# Finding the right strain along [001] under uniaxial stress for a chosen Fermi velocity in Co2NiPt (Cmmm)

We look for the strain along [001] under uniaxial stress that gives Co2NiPt (Cmmm) a Fermi velocity of 3.350 ×10⁵ m/s, within 0.006 ×10⁵ m/s. Each run is a PBEsol calculation in FLEUR. Runs were possible at a fixed set of settings only. These were -2.25, -1.5, -0.75 and 0 %.

A first calculation at 0 % gives 3.235 ×10⁵ m/s. The first run sat at one end of the range of settings, and its value was too low. That leaves only settings on one side. The next run uses −1.5 %. It gives 3.318 ×10⁵ m/s.

A linear estimate from the last two results points to about −2.08 %. We run the closest setting, −2.25 %, and get 3.346 ×10⁵ m/s. This is close enough to the target of 3.350 ×10⁵ m/s. The search stops after three runs.